To find which of 12 crystals that contain magnesium reaches a minimum direct gap of 0.73 eV (within 0.10 eV), I ran PBE+D3(BJ) in VASP 6.6.1 on one candidate after another. For each candidate, the formation energy is known from earlier calculations and is shown below.

```
candidate   structure  formation energy (eV/atom)
MgO            P4/nmm                       -2.33
CaMgCd2Cl8       P2/m                       -1.71
Mg2SbI            R3m                       -0.49
MgCd2Cl6        P-31m                       -1.45
MgCdCl4          P2/m                       -1.58
MgBr2       CdI2 type                       -1.73
MgHgH3F          Amm2                       -0.53
MgHgS10          C2/m                       -0.12
MgZnAsI          P3m1                       -0.52
MgZnSn2O4      P4/nmm                       -1.55
MgHgI4         P2_1/m                       -0.92
MgZnBrN           R3m                       -0.69
```

Earlier results for crystals that contain magnesium suggest that the minimum direct gap is mostly smaller when the formation energy is higher. That guided my choice.

I started with MgZnBrN, which gives 1.24 eV.

Since the value is too high, the next choice is Mg2SbI, whose formation energy is higher at -0.49 eV/atom. The result is 0.34 eV.

The straight line through the last two points hits the target around a formation energy of -0.58 eV/atom. MgHgH3F is closest among the rest, with -0.53 eV/atom, and gives 0.72 eV.

MgHgH3F meets the target with 0.72 eV, after three runs.